The electron–phonon coupling constant across crystals with the bcc structure and the search for a target value

Among 10 crystals with the bcc structure, we look for an electron–phonon coupling constant of 0.5, allowing a tolerance of 0.1. The electron–phonon coupling constant is computed with PBEsol in the unnamed code, one candidate at a time. The table below lists the Drude plasma energy of the candidates, as obtained in earlier calculations.

| candidate | Drude plasma energy (eV) |
|---|---|
| Sr | 2.517 |
| Ta | 9.107 |
| V | 8.424 |
| Rb | 3.798 |
| Li | 6.710 |
| Mo | 8.844 |
| Na | 6.024 |
| Ba | 3.042 |
| K | 4.224 |
| Nb | 9.383 |

Earlier results for crystals with the bcc structure show that those with a higher Drude plasma energy mostly have a larger electron–phonon coupling constant. This tendency guides the choice among the candidates.

Starting with Sr, we obtain an electron–phonon coupling constant of 0.2. Because this is too low, the search moves to K, a crystal with a higher Drude plasma energy of 4.224 eV. Its result is 0.1. The result for K moved away from the target, against the rule of thumb, so the Drude plasma energy is not all that counts. The search continues. With the result below the target, we continue with Na, whose Drude plasma energy is higher at 6.024 eV. It gives 0.2. The value falls short of the target, so we turn to a higher Drude plasma energy and calculate Li (6.710 eV), which yields 0.5. No further crystals need to be examined, since this one meets the target within the tolerance.